Task: find the biaxial strain in the (100) plane that brings the minimum optical phonon frequency of NbAs (I4_1md) to 144 cm⁻¹. The result may deviate by 1 cm⁻¹. We compute with r2SCAN in VASP. Only the following settings can be computed: -2.4, -1.2, 0, +1.2 and +2.4 %.

The search begins at 0 %. This gives 148 cm⁻¹.
The value is too high. With one run, the direction is unclear. We add a run at -1.2 %, with result 149 cm⁻¹.
The value moved away from the target. So we switch sides and run at +1.2 %. The result is 144 cm⁻¹.
This is within the tolerance. The search ends.